### Effective electron mass across a set of crystals that contain zirconium

We search 13 crystals that contain zirconium for an effective electron mass of 0.80 mₑ, within 0.03 mₑ, calculating one candidate at a time with r2SCAN in VASP. The crystal structures were relaxed beforehand with PBEsol.

The minimum direct gap of each candidate, known from earlier calculations, is listed below.

<table>
<tr><th>candidate</th><th>structure</th><th>minimum direct gap (eV)</th></tr>
<tr><td>Ba3ZrTi2O9</td><td>Pmm2</td><td>2.949</td></tr>
<tr><td>ZrHfTi2O8</td><td>I-4</td><td>3.761</td></tr>
<tr><td>ZrSi2GeO8</td><td>Cmm2</td><td>3.118</td></tr>
<tr><td>ZrHfPb2O6</td><td>Amm2</td><td>2.629</td></tr>
<tr><td>Ba3Zr2S7</td><td>I4/mmm</td><td>1.038</td></tr>
<tr><td>BaSrZrHfO6</td><td>Pmmm</td><td>4.061</td></tr>
<tr><td>ZrTi3O8</td><td>C222</td><td>2.659</td></tr>
<tr><td>ZrHf2O6</td><td>P-3m1</td><td>4.252</td></tr>
<tr><td>ZrHfGe2O8</td><td>I-4m2</td><td>4.939</td></tr>
<tr><td>ZrHfGe2O8</td><td>Amm2</td><td>1.597</td></tr>
<tr><td>CaZrO3</td><td>P4mm</td><td>4.426</td></tr>
<tr><td>ZrHfSn2O8</td><td>I-4</td><td>3.822</td></tr>
<tr><td>Zr3Si3N8</td><td>P-6</td><td>2.533</td></tr>
</table>

The choice is guided by earlier results for crystals that contain zirconium, in which a larger minimum direct gap mostly coincides with a larger effective electron mass.

For the first candidate, ZrHfTi2O8, the effective electron mass comes out as 5.18 mₑ. Above the target, the search moves to a smaller minimum direct gap and takes Ba3Zr2S7 (1.038 eV). This gives 0.27 mₑ. Joining the last two results by a straight line gives about 1.332 eV as the minimum direct gap for the target. ZrHfGe2O8 (Amm2), with 1.597 eV, is nearest among those left and gives 0.29 mₑ. This lies below the target. With its larger minimum direct gap of 2.533 eV, Zr3Si3N8 is calculated next and gives 0.48 mₑ. The value is too low, so we turn to ZrTi3O8, whose minimum direct gap is larger at 2.659 eV. Its result is 0.71 mₑ. This is too low, so a crystal with a larger minimum direct gap is next: Ba3ZrTi2O9, with a minimum direct gap of 2.949 eV. It gives 0.81 mₑ. With a result inside the tolerance, this is the crystal sought, found after six runs.